For InS (I4/mmm), we look for the pressure at which the density comes to 5.592 g/cm³, within 0.008 g/cm³. Each run is a calculation with HSE06 in VASP. Calculations are available only at the following settings: 0, 0.5, 1 and 1.5 GPa.

A first run at 0.5 GPa yields 5.528 g/cm³. The value so far is too low. Since pressure raises the density, the next setting should lie on the side this indicates, so we try 1.5 GPa. It gives 5.606 g/cm³.

The target lies between the results at 0.5 GPa and 1.5 GPa, so the next run is at 1 GPa, between the two. It gives 5.568 g/cm³. Neither 1 GPa nor 1.5 GPa reaches 5.592 g/cm³ within the tolerance, although the target lies between their results and no setting lies between them. We therefore report 1.5 GPa, with 5.606 g/cm³, as the closest. Linear interpolation suggests the target would be met at about 1.32 GPa.